This section searches 10 crystals of space group Cm that contain phosphorus for a band gap of 0.21 eV, with a tolerance of 0.03 eV. Each candidate is calculated in turn with PBE using Quantum ESPRESSO. All calculations start from structures relaxed beforehand with PBEsol.

The mean atomic mass of each candidate is already known and is listed below.

| candidate | mean atomic mass (u) |
|---|---|
| In6SbAs4P | 95 |
| GaInAsP | 73 |
| WMoAs2P2 | 82 |
| In2PN | 69 |
| Al3Ga2AsP4 | 42 |
| Al6Sb3AsP2 | 55 |
| Al2PN | 25 |
| Ga2PN | 46 |
| Ga3InAsP3 | 61 |
| Ta2As3P | 103 |

Within crystals of space group Cm that contain phosphorus, earlier results link a higher mean atomic mass to a smaller value of band gap in most cases. The candidates are chosen accordingly.

First, WMoAs2P2 is calculated, giving a band gap of 0.00 eV.

This result is too low, so the next candidate has a lower mean atomic mass: GaInAsP, with 73 u. It gives 0.19 eV.

The crystal therefore meets the requirement, and no further candidate is examined.